### Biaxial strain in the (0001) plane needed to reach a target density in WMoTe2Se2 (P3m1)

We look for the biaxial strain in the (0001) plane at which the density of WMoTe2Se2 (P3m1) equals 8.053 g/cm³, allowing a tolerance of 0.010 g/cm³. The answer comes from calculations with r2SCAN+rVV10 in the unnamed plane-wave code. For this question, results exist at 0, +0.75, +1.5 and +2.25 % only.

Run one is made at +0.75 %. It gives 8.230 g/cm³. The value so far is too high. Since stretching a crystal usually lowers its density, the next setting to try is +2.25 %, which gives 8.047 g/cm³. Since this lies within the tolerance, the search is finished.